# GaBP2 (P3m1): adjusting strain along [0001] under uniaxial stress to reach a prescribed density

Calculations with SCAN, performed in GPAW 26.7.0, are used to determine the strain along [0001] under uniaxial stress at which the density of GaBP2 (P3m1) equals 3.691 g/cm³ to within 0.005 g/cm³. Calculations are available only at the following settings: -2, -1, 0, +1 and +2 %.

A first calculation is made at 0 % and returns 3.719 g/cm³.

So far the value is too high. It is known that stretching a crystal usually lowers its density. The search therefore moves to +2 %, and the result is 3.667 g/cm³.

A linear estimate from the last two runs places the target near +1.1 %. The closest setting available is +1 %, which yields 3.693 g/cm³.

This agrees with the target of 3.691 g/cm³ within the tolerance, and the search ends after three runs.